We want to find, among 13 crystals of three elements, one whose bulk modulus is 131 GPa to within 7 GPa. Each candidate is calculated in turn with MACE-MPA-0 in MACE 0.3.16. Below is the volume per atom of every candidate as obtained in earlier calculations.

```
candidate	structure	volume per atom (Å³)
FeCo4Ni3	P-4m2	11.1
Ta5NbN3	Cm	13.6
Ga2SiS	I-42d	21.9
LiInS2	R-3m	19.0
In4AuPt	R-3m	23.7
Ir3SnO8	Immm	11.5
Ge5SnN8	I-4	12.4
Li2MgP	Pnma	16.5
LaMgSi	I4_1md	25.4
Ni5Si3Ge2	C2/m	13.0
MnFeCo	Fmm2	11.2
Sc5AlN6	C2/m	11.0
In4SbP3	I-42m	28.7
```

For crystals of three elements, earlier results suggest that the volume per atom and the bulk modulus mostly move in opposite directions, so those with a larger volume per atom tend to have a lower bulk modulus. This guides the choice. The first candidate is In4SbP3, and its bulk modulus comes out as 60 GPa. Below target. The next choice is In4AuPt, with a smaller volume per atom of 23.7 Å³. Its result is 65 GPa. Because the result is too low, we choose LiInS2 next, whose volume per atom of 19.0 Å³ is smaller. Its value is 54 GPa. With LiInS2 the value moved the wrong way, so factors other than the volume per atom must play a part. The search goes on. Because the result is too low, we choose Ni5Si3Ge2 next, whose volume per atom of 13.0 Å³ is smaller. Its value is 134 GPa. With this result the search is complete, as this crystal is the one we set out to find.